**Finding the biaxial strain in the (001) plane that gives MgZnSiO4 (Imma) a chosen volume per atom**

We want the volume per atom of MgZnSiO4 (Imma) at 9.79 Å³, within 0.01 Å³. Calculations with PBEsol in VASP 6.6.1 tell us which biaxial strain in the (001) plane achieves this. Runs are available at -1.6, -0.8, 0, +0.8 and +1.6 % and at no other setting, so the answer must be one of these.

A first calculation at 0 % gives 9.86 Å³. The value so far is too high. Since stretching a crystal usually gives it more volume, we move to −0.8 %, which gives 9.79 Å³. This is within the tolerance, so the search stops here.